# Target band gap for MgF2 (rutile): search over pressure

At which pressure does the band gap of MgF2 (rutile) reach 7.43 eV, within 0.03 eV? Calculations with PBEsol in VASP answer this. Only the settings 0, 3, 6 and 9 GPa are available for runs.

Run 1 at 0 GPa: 6.92 eV.

The value from the first run, made at an end of the range, is too low. The settings left all lie on one side. The next run uses 3 GPa and yields 7.10 eV.

From a straight line through the last two results, the target lies near 8.5 GPa. At 9 GPa, the closest available setting, the result is 7.43 eV.

This meets the target 7.43 eV within the tolerance. The search ends here, after three runs.

For reference, the runs described above are listed below in the order they were carried out.

```
pressure (GPa)  band gap (eV)
0                        6.92
3                        7.10
9                        7.43
```